Goal: a band gap of 0.95 eV, within 0.20 eV. Candidates: 14 crystals that contain chlorine. Method: HSE06 in VASP 6.6.1, one candidate per run. The atomic positions and cells were first relaxed with PBEsol. The table below gives the mean atomic mass of all candidates. These values are known beforehand.

| candidate | structure | mean atomic mass (u) |
|---|---|---|
| Cs2NaInCl6 | Fm-3m | 61.6 |
| Cs2Ag2Br3Cl3 | Fmm2 | 82.8 |
| Rb2TlSbCl6 | Fm-3m | 71.0 |
| BaPbCl6 | R-3m | 69.7 |
| CuCl | zinc blende | 49.5 |
| KAl2TlCl8 | Cmmm | 48.4 |
| AgCl | wurtzite | 71.7 |
| SrClF | P4/nmm | 47.4 |
| Cs2PbCl6 | Fm-3m | 76.2 |
| Cs2GeI3Cl3 | R3m | 91.7 |
| Ca6As2Br3Cl3 | Pmmm | 52.6 |
| Na6CdCl8 | Fm-3m | 35.6 |
| SrCl2 | fluorite | 52.8 |
| RbHClF | Ima2 | 35.2 |

In crystals that contain chlorine, mean atomic mass and band gap mostly move in opposite directions: a higher mean atomic mass goes with a smaller band gap. Earlier results show this, and we use it here. We calculate Cs2NaInCl6 first. It gives 4.65 eV. The result is above the target. Next: a crystal with a higher mean atomic mass, namely Cs2GeI3Cl3 (91.7 u). Result: 1.09 eV. This crystal meets the target of 0.95 eV. The search ends after two runs.